### Finding a crystal with a chosen effective hole mass among crystals of four elements

Calculations with GLLB-SC in GPAW are made for one candidate after another, to find which of 10 crystals of four elements has an effective hole mass of 1.35 mₑ within 0.05 mₑ. The crystal structures had been relaxed beforehand with a different method, rev-vdW-DF2. Earlier calculations give the band gap of each candidate, listed below.

| candidate | band gap (eV) |
|---|---|
| WMoTeSe3 (P3m1) | 1.041 |
| GeSnBi4S8 (C2/m) | 1.186 |
| Al2B3PN4 (Cm) | 0.765 |
| GaB3P2N2 (P3m1) | 0.318 |
| WMoTe2Se2 (P-6m2) | 0.961 |
| FeTe2C2N2 (C2/m) | 1.447 |
| Ge8Te2Se5S (Pm) | 1.056 |
| Ge3PbSe2S2 (Imm2) | 0.713 |
| PtSn2SeS5 (P3m1) | 1.131 |
| Ge2SbAsSe5 (P3m1) | 0.418 |

Earlier results for crystals of four elements show that those with a larger band gap mostly have a larger effective hole mass. This guides the choice of candidates.

1. The first candidate is WMoTe2Se2, whose effective hole mass comes out as 0.84 mₑ.
2. Since the result is too low, GeSnBi4S8 is chosen next for its larger band gap of 1.186 eV. The result is 0.56 mₑ.
3. With GeSnBi4S8, the value moved the wrong way, despite the guide. The band gap does not account for everything, and further candidates are calculated. As the value is below the target, FeTe2C2N2 is tried next, having a larger band gap (1.447 eV). It yields 1.38 mₑ.

This crystal is the one sought, and the search ends here.